# Locating a required transverse speed of sound among crystals of space group Fm-3m that contain oxygen

Among 9 crystals of space group Fm-3m that contain oxygen, a crystal with a transverse speed of sound of 2.7 km/s, within 0.1 km/s, is sought. Candidates are calculated one after another with PET-MAD-S 1.6, using UPET 0.3.1.

Values of mean atomic mass, already available for each candidate, are as follows.

| candidate | mean atomic mass (u) |
|---|---|
| Ba2LaTaO6 | 69.05 |
| Ba2YTaO6 | 64.05 |
| BaSrTi2O6 | 41.67 |
| Ba2CaMoO6 | 50.67 |
| Ba2SrSO6 | 49.03 |
| LiInW2O6 | 58.54 |
| Ba2TaBiO6 | 76.06 |
| Ba2ZrTiO6 | 50.97 |
| Sr2VAlO6 | 34.92 |

In earlier results for crystals of space group Fm-3m that contain oxygen, the mean atomic masses and transverse speeds of sound mostly move in opposite directions: a higher mean atomic mass goes with a lower transverse speed of sound. The search draws on this.

For Ba2YTaO6, the first candidate, the result is 3.4 km/s. Since the value exceeds the target, the next candidate should have a higher mean atomic mass. The calculation for Ba2TaBiO6, whose mean atomic mass is 76.06 u, gives 2.8 km/s. The result matches the target of 2.7 km/s within the tolerance, so this crystal is the one sought, found after two runs.